The number of layers at which PbSe (Cmcm) reaches the band gap I was after

For PbSe (Cmcm), I searched for the number of layers that sets its band gap to 0.970 eV, within 0.020 eV, using rev-vdW-DF2 in VASP 6.6.1. Only the following settings could be computed: 1, 2, 3 and 4 layers.

At 1 layer, the result is 1.257 eV.
At the edge of the available range, the first setting gives a value above the target. The search is thus restricted to one side. Setting 3 layers is tried next and yields 0.960 eV.
This falls within the tolerance, and I stopped there.